The question is which of 10 crystals of space group Pmmm that contain platinum comes within 0.01 Å of a mean nearest-neighbour distance of 2.68 Å. Calculations with MACE-MPA-0 in MACE check one candidate at a time.

The mean atomic mass of every candidate is already known:

| candidate | mean atomic mass (u) |
|---|---|
| MnFeCo5Pt | 75 |
| MnCoPt2 | 126 |
| GaPtRe2 | 159 |
| CoNiPtW | 124 |
| FeCoPdPt | 104 |
| Mn2FeNi12Pt | 67 |
| Zn3Pt3Si2 | 105 |
| MnFe3Ni5Pt3 | 92 |
| MnNi2Pt | 92 |
| PtIrO4 | 75 |

For crystals of space group Pmmm that contain platinum, earlier results link a higher mean atomic mass to a larger mean nearest-neighbour distance in most cases. The search uses this to pick candidates.

The candidate CoNiPtW goes first and gives 2.60 Å. Since the value is too low, we choose MnCoPt2, whose mean atomic mass is higher at 126 u. Its result is 2.68 Å. The target is met by MnCoPt2, at 2.68 Å.